The question addressed was which of 10 crystals that contain tellurium would have an electronic permittivity of 4.7 with a tolerance of 0.2. Calculations with r2SCAN in the unnamed code were performed on one candidate at a time.

The following table records the minimum direct gap of the candidates, taken from calculations made earlier.

| candidate | minimum direct gap (eV) |
|---|---|
| MgCdTe2 (Pmc2_1) | 2.1 |
| Ga2Te5 (I4/m) | 1.4 |
| LiAlTe2 (I-42d) | 2.8 |
| Al2Ag2TeSe3 (C2) | 1.7 |
| ZnAlSbTe (R3m) | 1.6 |
| Mg3BeTe4 (P-43m) | 3.0 |
| MgZnCdTe3 (P3m1) | 1.6 |
| SrPtTeO6 (P312) | 2.8 |
| TeO2 (P2_12_12_1) | 3.7 |
| TaCuAg2Te4 (P-42m) | 1.8 |

In earlier results for crystals that contain tellurium, crystals whose minimum direct gap was larger mostly had a lower electronic permittivity. Candidates were chosen with this in mind.

1. The first calculation, for Mg3BeTe4, yielded 5.4.
2. To lower the result, a candidate with a larger minimum direct gap was selected, namely TeO2 (3.7 eV). It gave 4.6.

With this result the search was complete, as the crystal met the target.